Calculations with r2SCAN in VASP 6.6.1 are used to answer one question: at which share of Ir replaced by Rh does Ir (fcc) reach a density of 13.8 g/cm³, within 0.5 g/cm³? Runs can only be made at 0, 25, 50, 75 and 100 %.

At 75 %, the starting point, the value comes out as 15.0 g/cm³. The result is too high, but one point alone does not show the direction. A second run at 25 % gives 19.9 g/cm³. The direction was wrong. A run on the opposite side, at 100 %, gives 12.4 g/cm³. The search ends without a match. The results for 75 % and 100 % bracket 13.8 g/cm³, yet neither falls within the tolerance. We keep 75 % as the closest, at 15.0 g/cm³. A linear estimate places the target near 87 %.